Using PET-MAD-S 1.6 in UPET, we search for the share of Sb replaced by As that brings the mean nearest-neighbour distance of InSb (zinc blende) to 2.74 Å, accepting any result within 0.01 Å. We can run the calculation at 0, 25, 50, 75 and 100 %, but not at settings between these values.

At 75 %, the starting point, the result is 2.68 Å. Too low, and with one run we do not know in which direction to change the setting. The second run, at 100 %, gives 2.64 Å. The value moved the wrong way, so the next setting is 50 %, on the other side, with a result of 2.71 Å. Drawing a straight line through the last two results puts the target at roughly 29 %. The next run was therefore at 25 %, the nearest available setting, and gives 2.74 Å. This lies close enough to the target value of 2.74 Å, so no further runs are needed.